### Matching a desired work function across films with (100) faces

Which of 13 films with (100) faces has a work function of 4.357 eV, within 0.040 eV? The work function is determined for one candidate at a time with GPAW using PBE.

For each of the candidates, the mean nearest-neighbour distance has already been calculated in earlier work, and these values are collected in the table below.

| candidate | crystal structure | film | mean nearest-neighbour distance (Å) |
|---|---|---|---|
| WO2(100) | rutile | 10.0 Å | 1.94 |
| Nb2GeSe(100) | Imm2 | 3.4 Å | 2.58 |
| CrFeBP(100) | Pmn2_1 | 5.1 Å | 2.12 |
| TaAl3(100) | – | 8 Å, Al at the surface | 2.72 |
| TaPd3(100) | I4/mmm | 5.9 Å | 2.70 |
| HfTiSi2Ge2(100) | C2 | 6.6 Å | 2.63 |
| InSiSn2(100) | – | 11 Å, In at the surface | 2.84 |
| KMnP(100) | P4/nmm | 3.8 Å | 2.55 |
| TiMoSi2Ge2(100) | C2 | 4.2 Å | 2.57 |
| TiVSi3Ge(100) | C2 | 8.3 Å | 2.51 |
| TaVP2(100) | Imm2 | 4.9 Å | 2.38 |
| WMoSi4(100) | Cmmm | 9.1 Å | 2.54 |
| Ti2PdPt(100) | – | 9 Å, Pd at the surface | 2.70 |

For films with (100) faces, earlier results show that the mean nearest-neighbour distance and the work function mostly move in opposite directions, with a larger mean nearest-neighbour distance usually coinciding with a smaller work function, and the search made use of this.

The search starts with TaPd3(100), for which the calculation gives 4.574 eV. As the result exceeds the target, the search turns to a crystal with a larger mean nearest-neighbour distance, namely InSiSn2(100) (2.84 Å), and obtains 3.881 eV. The linear estimate points to a mean nearest-neighbour distance of about 2.74 Å, and among the crystals still available TaAl3(100), at 2.72 Å, lies closest. It gives 4.351 eV. As this result meets the target within the tolerance, this crystal is the one being looked for, and the search was complete after three runs.